Finding the right share of Cl replaced by Br for a chosen mean nearest-neighbour distance in YTaCl8 (P2)

At which share of Cl replaced by Br does the mean nearest-neighbour distance of YTaCl8 (P2) reach 2.48 Å, within 0.01 Å? Calculations with SevenNet-l3i5+D3(BJ) in SevenNet 0.13.0 can answer this. Runs were possible at a fixed set of settings only. These were 0, 37.5, 50, 87.5 and 100 %.

At 0 %, the calculation gives 2.39 Å.

A value that is too low at an end of the range leaves just one direction to go. So the search moves to 50 %. This run gives 2.47 Å. This is close enough to the target of 2.48 Å. The search stops after two runs.